The aim was to find, among 17 crystals that contain aluminium, a crystal whose band gap equals 2.3 eV to within 0.2 eV. Each candidate was calculated in turn using WC in Quantum ESPRESSO. The crystal structures used in these calculations had previously been relaxed with PBEsol.

For each candidate the mean atomic mass is already available, and the values are listed below.

\begin{tabular}{lrr}
\hline
candidate & structure & mean atomic mass (u) \\
\hline
AlGaPN & P3m1 & 35.42 \\
Al7As2P3N2 & Cm & 32.83 \\
NaMg2AlSe4 & I-42m & 51.81 \\
ScAlIn2O6 & R-3 & 39.76 \\
CaLiAlF6 & P-31m & 20.89 \\
AlGa2As2P & I-4m2 & 57.87 \\
TaAlCoRu & P4mm & 91.98 \\
LaYAl2O6 & R32 & 37.78 \\
AlN & zinc blende & 20.49 \\
YAlPb & Cmcm & 107.70 \\
AlWAsC & P3m1 & 74.44 \\
ScAlN2 & I4\_1/amd & 24.99 \\
InAlSb2 & R3m & 96.33 \\
Al2CoIr & P4/mmm & 76.28 \\
AlGaO3 & R-3 & 28.94 \\
LuAlGa2O6 & R3 & 43.74 \\
Al2Ru & I4/mmm & 51.68 \\
\hline
\end{tabular}

In previous work on crystals that contain aluminium, crystals with a higher mean atomic mass were found for the most part to have a smaller band gap. This observation informed the order in which candidates were examined.

The first candidate, LuAlGa2O6, gave a band gap of 3.3 eV. Since the value was too high, NaMg2AlSe4 was calculated next, its mean atomic mass of 51.81 u being higher. The result was 2.4 eV. This crystal thus satisfies the target of 2.3 eV and concludes the search.